The question was which of 9 crystals that contain silicon had a Young's modulus of 204.2 GPa, within 5.0 GPa. The Young's modulus was calculated for one candidate at a time with PET-OMat-S in UPET. Values of the volume per atom for all candidates came from earlier calculations and are shown below.

| candidate | volume per atom (Å³) |
|---|---|
| Ni5Pt3Si7Ge (Pm) | 13.59 |
| Ti2CoNiSi2 (Pmn2_1) | 13.11 |
| ZrHfSiGeS2 (Pmm2) | 17.29 |
| SiGe2Sn3 (Imm2) | 29.07 |
| HfSi4GeN8 (I-4) | 10.96 |
| Fe4Si3Ge (R3) | 11.37 |
| HfSiN2 (P4/mmm) | 11.25 |
| HfV3Si3Ge (Pm) | 14.61 |
| Ni2IrSi6 (Immm) | 14.04 |

For crystals that contain silicon, a larger volume per atom had mostly coincided with a lower Young's modulus in earlier results, so candidates were selected with this in mind.

1. Starting with SiGe2Sn3, the Young's modulus was found to be 77.1 GPa.
2. Since the result was too low, the next candidate was chosen with a smaller volume per atom. This was ZrHfSiGeS2 (17.29 Å³), which gave 206.4 GPa.

This was the crystal that had been sought, and the search ended there.